The task is to find which of 12 films with (110) faces that contain hydrogen has an ionisation energy of 3.4 eV, within 0.1 eV. We calculate the ionisation energy for one candidate at a time with PBEsol in Quantum ESPRESSO.

Here are the band gaps of the candidates, all from earlier calculations.

```
candidate,crystal structure,film,band gap (eV)
BaAlAgH6(110),F-43m,10.8 Å,0.610
NaHO(110),P2_1/m,9.4 Å,2.885
Rb4HCl3(110),P4/mmm,6.5 Å,3.032
LaH3(110),Fm-3m,11.7 Å,0.605
KHS(110),P2_1/m,9.5 Å,3.202
CaH2(110),fluorite,17.1 Å,0.228
RbH(110),rock salt,16.8 Å,2.305
Mg3HF5(110),–,"10 Å, H at the surface",3.607
Li3Al3H2F10(110),–,"9 Å, H at the surface",5.532
KH(110),rock salt,7.9 Å,2.528
Na4H3F(110),P4/mmm,7.1 Å,3.463
Na2PtH6(110),Fm-3m,10.2 Å,3.538
```

We can use a trend from earlier results here. For films with (110) faces that contain hydrogen, those with a larger band gap mostly also have a higher ionisation energy.

1. First we calculate NaHO(110) and get 4.3 eV.
2. That is too high, so we move to a crystal with a smaller band gap: RbH(110), at 2.305 eV. It gives 3.2 eV.
3. Drawing a straight line through the last two points, we expect the target near a band gap of 2.410 eV. We pick KH(110) (2.528 eV), the nearest remaining, and get 3.4 eV.

This is the crystal we were looking for, so the search stops here.